## Selecting a crystal by density from among crystals that contain tantalum

Among 13 crystals that contain tantalum, we look for one whose density lies within 0.200 g/cm³ of 10.509 g/cm³. The calculations use MACE at the MACE-MPA-0 level, one candidate at a time.

The candidates, with their known values of mean atomic mass, are as follows.

| candidate | structure | mean atomic mass (u) |
|---|---|---|
| HfTaO4 | R-3m | 70.6 |
| ScTaAlGa | Pmm2 | 80.7 |
| Zr2HfTa3N6 | Pmm2 | 82.3 |
| Ta4GaSe8 | F-43m | 109.6 |
| TaNbC2 | Pmm2 | 74.5 |
| TaC | zinc blende | 96.5 |
| TaBe2SbAs4 | Pmm2 | 77.6 |
| TaNb4N5 | I4/mmm | 62.3 |
| TaP | WC type | 106.0 |
| TaW2Si4Ge2 | Cm | 89.6 |
| TaVIn2O8 | Amm2 | 49.1 |
| LaTaSiGeO8 | I-4m2 | 45.7 |
| LaYTa2O8 | P2 | 59.8 |

In earlier results for crystals that contain tantalum, crystals whose mean atomic mass is higher mostly have a density that is higher as well. This trend steers the search. First, LaYTa2O8 is calculated, giving 7.391 g/cm³. Too low. The next choice is TaW2Si4Ge2, whose mean atomic mass of 89.6 u is higher, and it yields 10.389 g/cm³. The value is close enough to 10.509 g/cm³, so this is the crystal required.